Setting the lattice parameter a of Hf5MoC4 (P-3m1): a search over pressure

Target: a lattice parameter a of 3.2322 Å for Hf5MoC4 (P-3m1), within 0.0020 Å. Variable: pressure. Method: PBEsol in GPAW. Runs are available only at 0, 2, 4, 6 and 8 GPa.

Starting at 6 GPa, the calculation gives 3.1957 Å. The last result was too low. Given that pressure usually shortens the lattice parameters, 4 GPa is chosen next. It yields 3.2071 Å.

The last two runs, joined by a straight line, put the target near −0.4 GPa. The run at 0 GPa, the closest setting available, gives 3.2313 Å. The target is 3.2322 Å, and this result is within tolerance. The search ends after three runs.